A chosen mean nearest-neighbour distance for Zn12WMo (R-3m), reached by varying the biaxial strain in the (0001) plane

At which biaxial strain in the (0001) plane does the mean nearest-neighbour distance of Zn12WMo (R-3m) reach 2.59 Å, within 0.01 Å? Calculations with PW91 in SIESTA should answer this. Only a fixed set of settings can be run here: -4.5, -3, -1.5 and 0 %.

Run one is at 0 % and yields 2.71 Å. We are too high at the moment. Since stretching a crystal usually moves its atoms apart, -1.5 % is the sensible next step. It comes out at 2.67 Å. Going by a straight line through the last two results, the target should be near -4.5 %. At -4.5 %, the nearest setting, we get 2.59 Å. That is within the tolerance, so the search stops here.